Question for this entry: at which biaxial strain in the (001) plane does the strain normal to the plane of Ni11Ge2Se4 (P4mm) come to 1.136 % (within 0.200 %)? I answer it with rev-vdW-DF2 runs in VASP. Runs are possible at -2.4, -1.2, +1.2 and +2.4 % and at no other setting.

At +1.2 % the result is -1.197 %.

The current value is too low, and a crystal that is stretched in a plane usually gets thinner across it. That points me to -1.2 %, which came out at 1.151 %. Good enough: the result is within tolerance, and I made two runs in total.